The longitudinal speed of sound of crystals that contain selenium: looking for a match

The task is to find, among 9 crystals that contain selenium, one whose longitudinal speed of sound equals 4.9 km/s to within 0.1 km/s. Candidates are calculated one after another with PBEsol, using the unnamed plane-wave code. For each candidate, the mean nearest-neighbour distance is already known from previous calculations:

| candidate | structure | mean nearest-neighbour distance (Å) |
|---|---|---|
| MnSeO4 | Cmcm | 1.73 |
| MgZnCd2Se4 | Amm2 | 2.52 |
| IrSnSe | P2_1/c | 2.51 |
| Pb6Te2Se3S | P3m1 | 3.07 |
| Sn6Te5Se | C2/m | 3.06 |
| Pb2TeSe | R-3m | 3.10 |
| ZnHgTeSe | P3m1 | 2.59 |
| Pb2TeSe | Pmmm | 3.09 |
| In2Ag2TeSe3 | C2 | 2.63 |

In crystals that contain selenium, as earlier calculations show, a larger mean nearest-neighbour distance mostly coincides with a lower longitudinal speed of sound. The search takes this tendency as its guide.

Calculated first, Pb6Te2Se3S has a longitudinal speed of sound of 3.3 km/s. Too low, then. Moving to a smaller mean nearest-neighbour distance leads to IrSnSe (2.51 Å), for which the calculation returns 4.7 km/s. With the value below the target, MnSeO4 is chosen for its smaller mean nearest-neighbour distance of 1.73 Å. Its result is 4.9 km/s. This crystal is therefore the one sought, and the search ends here.